The question is which share of Ag replaced by Li brings the lattice parameter a of AgBr (rock salt) to 5.647 Å within 0.010 Å. I calculate this with PBEsol in VASP 6.6.1. Runs were possible only at 0, 25, 75 and 100 %, so the answer is limited to these settings.

The first run, at 75 %, gives 5.534 Å.
Too low so far. Since a single run does not fix the direction, I run at 100 % as well and get 5.410 Å.
The last step went the wrong way, so I go to 25 % instead, which gives 5.644 Å.
With this, the search is done. The result is within the tolerance, and it took three runs.

For reference, here are all of these runs in the order in which I carried them out.

```
share replaced (%)  a (Å)
75                  5.534
100                 5.410
25                  5.644
```